# Identifying a crystal with a chosen band gap among crystals that contain aluminium

The band gap is to be calculated, candidate by candidate, for 10 crystals that contain aluminium until one matches 2.28 eV within 0.09 eV. All runs use vdW-DF-C09 in SIESTA. All structures had been relaxed with PBE+D3(BJ) prior to these calculations.

The following table gives the known mean atomic mass of every candidate.

```
candidate       structure  mean atomic mass (u)
VAlTe2Se2              Pm                  81.8
AlGaTeSe2             R3m                  76.4
AlB5P6               Amm2                  22.2
AlB3N4               Pmm2                  14.4
AlB7P8               Imm2                  21.9
MnAlGaSe4             R3m                  66.8
MgAlGaS4              R3m                  35.6
AlGaBAs3           P6_3mc                  55.4
Al2Cu2Bi2S3Cl8     P6_3/m                  57.6
AlAuCl4              C2/m                  61.0
```

Among crystals that contain aluminium, previous calculations indicate that those with a higher mean atomic mass tend to have a smaller band gap. The search uses this trend.

For MgAlGaS4, the first candidate, the band gap comes out as 0.34 eV. This is too low, so a crystal with a lower mean atomic mass follows: AlB3N4 (Pmm2), with 14.4 u. It gives 2.44 eV. A straight line through the last two results puts the target at a mean atomic mass of about 16.0 u. Of the remaining candidates, AlB7P8 comes nearest (21.9 u) and gives 0.56 eV. The search ends without a match. The results so far and the guiding rule place the wanted crystal at a mean atomic mass between 14.4 u and 21.9 u, yet no untried candidate lies in that interval. The closest result, 2.44 eV, belongs to AlB3N4 (Pmm2).